Among 13 crystals of 5 elements, a crystal is sought whose maximum zone-centre phonon frequency without LO shift is 773.56 cm⁻¹, within 30.00 cm⁻¹. Each candidate is calculated in turn with MACE-MPA-0, using MACE.

Known values of the mean atomic mass for the candidates are as follows.

| candidate | mean atomic mass (u) |
|---|---|
| BaSrReSnO6 (P3m1) | 62.59 |
| BaSrHfGeO6 (F-43m) | 57.21 |
| SrNdTaZnO6 (F-43m) | 57.42 |
| HfTa2NbCo6Ge2 (P3m1) | 94.35 |
| BaCaLaAsO6 (F-43m) | 48.72 |
| Li2In2SiGe3O12 (P1) | 34.07 |
| AlIn2BSbAs3 (Cm) | 76.74 |
| ZnAgP2HO7 (P-1) | 29.02 |
| La3Y3TaNbS14 (P1) | 63.92 |
| Ba3ZrNbSnO9 (Amm2) | 57.25 |
| SrHfSnPbO6 (Pmmm) | 68.80 |
| AlGaCu2Te2Se2 (C2) | 79.62 |
| LuY3Si6N8O6 (Cm) | 34.09 |

For crystals of 5 elements, previous results indicate that the maximum zone-centre phonon frequency without LO shift is mostly lower where the mean atomic mass is higher. Candidates are chosen accordingly.

The search begins with SrNdTaZnO6. Its maximum zone-centre phonon frequency without LO shift is calculated as 838.32 cm⁻¹. This is too high, so a crystal with a higher mean atomic mass is taken next: BaSrReSnO6, whose mean atomic mass is 62.59 u. It gives 753.78 cm⁻¹. This lies within the tolerance of the target, and the crystal is the one looked for. The search ends after two runs.